## Finding the pressure that gives GaN (wurtzite) a chosen basal-plane thermal expansion coefficient at 300 K

The aim is to find the pressure at which GaN (wurtzite) has a basal-plane thermal expansion coefficient at 300 K of 2.66 ×10⁻⁶/K, within 0.07 ×10⁻⁶/K. The runs were made with PBEsol in VASP 6.6.1. Calculations can be run only at the settings 0, 4, 8 and 12 GPa, so the answer has to be taken from among these values.

The search starts at 0 GPa, with a result of 3.93 ×10⁻⁶/K. The first run used a setting at one end of the available range, and its result was too high. Only settings on one side of it remain, so the next run uses 8 GPa, which gives 2.98 ×10⁻⁶/K. The last two results, joined by a straight line, reach the target at about 10.7 GPa. A run at 12 GPa, the nearest setting, gives 2.62 ×10⁻⁶/K. The result lies within the tolerance, and the search stops here.